### The biaxial strain in the (0001) plane at which GeSb4Te7 (P-3m1) reaches a given mean nearest-neighbour distance

Search for the biaxial strain in the (0001) plane that brings the mean nearest-neighbour distance of GeSb4Te7 (P-3m1) to 3.0334 Å, within 0.0030 Å. The values are calculated with rev-vdW-DF2 in VASP. Runs can be made only at -2.4, -1.2, 0, +1.2 and +2.4 %. Settings in between cannot be run.

The search begins at -2.4 %, with a result of 3.0071 Å.

Because stretching a crystal usually moves its atoms apart and the current value is too low, the next setting to try is -1.2 %. This yields 3.0196 Å.

The last two runs define a straight line. It hits the target near +0.1 %. The run at 0 %, the nearest setting, gives 3.0327 Å.

This lies within the tolerance. The search ends.